### Solving for biaxial strain in the (001) plane: the band gap of ZrTiO4 (I-4m2)

At which biaxial strain in the (001) plane does the band gap of ZrTiO4 (I-4m2) reach 2.176 eV, within 0.010 eV? LDA calculations in the unnamed code answer this. Only -1, 0, +1 and +2 % are available as settings for the runs.

We start at 0 % and obtain 2.261 eV. The result lies above the target. To find the direction, we run at +1 %, which yields 2.170 eV. The result meets the target 2.176 eV within the tolerance, and we stop here after two runs.